# Finding a target minimum direct gap among crystals of space group Pnma

This section looks for a minimum direct gap of 5.99 eV, within 0.20 eV, among 14 crystals of space group Pnma. We compute the minimum direct gap of each candidate separately, with GLLB-SC in GPAW 26.7.0. A separate relaxation with r2SCAN gave the crystal structures used here. The mean atomic mass of each candidate is already known. The table lists it.

```
candidate  mean atomic mass (u)
HfO2                      70.16
CdSnO3                    55.82
MgH2                       8.77
KTaO3                     53.61
BaH2                      46.45
PbCl2                     92.70
NaTaO3                    50.39
LiTaO3                    47.18
Ga2Se3                    75.27
Bi2Se3                   130.97
TaVO5                     44.56
BiSeI                    138.28
CaH2                      14.03
SrH2                      29.88
```

Earlier results for crystals of space group Pnma show that those with a higher mean atomic mass mostly have a smaller minimum direct gap. This guides the choice of candidate. The first candidate is Ga2Se3. Its minimum direct gap comes out at 2.36 eV. This lies below the target. We therefore try MgH2, whose mean atomic mass is lower, at 8.77 u. Its result is 5.85 eV. The crystal matches the target within the tolerance. The search ends.